Search for the biaxial strain in its plane that gives BiSbTe3 (single layer) the wanted electron affinity

For BiSbTe3 (single layer), the biaxial strain in its plane was sought at which the calculated electron affinity equals 4.80 eV within 0.05 eV. All runs used PBEsol in GPAW. Only the settings -3, -1.5, 0, +1.5 and +3 % were accessible in the calculations.

The search begins at -3 %, where the result is 3.89 eV. Here the opening run sat at a limit of the range and came out too low. The search therefore turns to the remaining side, where -1.5 % gives 4.14 eV. A linear estimate from the last two points puts the target near +2.5 %, so the next run is at +3 %, the closest available setting. It yields 4.83 eV. Since this is within the tolerance, no further runs are needed, and the search is complete after three runs.

For reference, the runs discussed above are summarized below in chronological order.

```
strain (%)  electron affinity (eV)
-3                            3.89
-1.5                          4.14
3                             4.83
```